We want to know the biaxial strain in the (0001) plane at which TaMoSe2S2 (P-6m2) has a density of states near the Fermi level of 0.48 states/eV per atom, to within 0.01 states/eV per atom. The runs below were done with PBE+D3(BJ) in VASP 6.6.1. Keep in mind that runs exist for -3, -2, -1 and 0 % only.

Starting at 0 %, we obtain 0.45 states/eV per atom. The first run was made at an extreme setting, and the result was below the target. Only one side of the range is left to try. With -2 % the value is 0.53 states/eV per atom. A straight line through the last two runs reaches the target at about -0.7 %. The nearest setting available is -1 %, which gives 0.48 states/eV per atom. This is within the tolerance, so the search stops here.